Which biaxial strain in the (10-10) plane brings the in-plane stress of Ba2TaBiO6 (R-3) to 5.13 GPa, give or take 0.60 GPa? Runs with PBEsol in VASP settle it. The available runs cover -3, -1.5, +1.5 and +3 % and nothing in between.

We start at -1.5 % and obtain -2.68 GPa.

It is known that more stretching needs more tensile stress. With the current value too low, the search moves to +1.5 % and obtains 1.95 GPa.

A straight line through the last two runs reaches the target at about +3.6 %. The nearest available setting is +3 %, which gives 5.08 GPa.

This result falls inside the tolerance, and the search stops here.

Listed below, in order of execution, are the runs that the text has just walked through.

```
strain (%),in-plane stress (GPa)
-1.5,-2.68
1.5,1.95
3,5.08
```